Selection from crystals of space group P4mm on the basis of formation energy

Among 13 crystals of space group P4mm, the one with a formation energy of -0.649 eV/atom, within 0.100 eV/atom, was sought. The formation energy was calculated for one candidate at a time at the PBEsol level with the unnamed plane-wave code. Earlier calculations provide the mean nearest-neighbour distance for every candidate. These values are given below.

```
candidate   mean nearest-neighbour distance (Å)
Ga2CoNi                                   2.471
Al3Ni2Au3                                 2.560
Cu2PtRh                                   2.547
Al3Ni2Ag3                                 2.571
BaTiO3                                    2.083
Al3Ni2Cu3                                 2.461
KLaScTaO6                                 2.127
PbZrO3                                    2.131
TiTaAlRh                                  2.721
ZrTiMo2N4                                 2.148
Al3CoNiPt                                 2.496
Ni2Pd2SiGe                                2.337
Al3Co3Ni2                                 2.394
```

Candidates were selected with the help of earlier results for crystals of space group P4mm, which show that a larger mean nearest-neighbour distance mostly coincides with a higher formation energy.

1. For PbZrO3, the first candidate, the formation energy was calculated as -2.520 eV/atom.
2. The result lay below the target. Accordingly, a candidate with a larger mean nearest-neighbour distance was selected, namely Al3Ni2Cu3 (2.461 Å), which gave -0.225 eV/atom.
3. According to a linear estimate, the target corresponded to a mean nearest-neighbour distance of about 2.400 Å. The next candidate was Al3Co3Ni2 (2.394 Å), which gave -0.216 eV/atom.
4. Contrary to expectation, the value obtained for Al3Co3Ni2 lies further from the target, showing that the mean nearest-neighbour distance alone does not govern the outcome. The search was continued. A crystal with a smaller mean nearest-neighbour distance was required, since the result was too high. For Ni2Pd2SiGe, with 2.337 Å, the calculation yielded -0.616 eV/atom.

With this value, the crystal sought was found, and no further candidates were examined.